For CrMoO6 (Amm2) we ask which biaxial strain in the (001) plane gives a band gap of 1.11 eV within 0.02 eV. The answer comes from a series of PBEsol calculations carried out in CP2K 2026.2. The available settings are 0, +1.2, +2.4 and +3.6 %, and no others can be used for a run.

At 0 %, the starting point, the result is 1.45 eV. With the first run at one end of the range giving too high a value, the search can only continue toward the other end. The next step is +2.4 %, which yields 1.23 eV.

From the last two runs, a straight line suggests +3.7 %. We take the nearest available setting, +3.6 %, and obtain 1.12 eV. With 1.12 eV at +3.6 %, we are within range of 1.11 eV, and the search ends after three runs.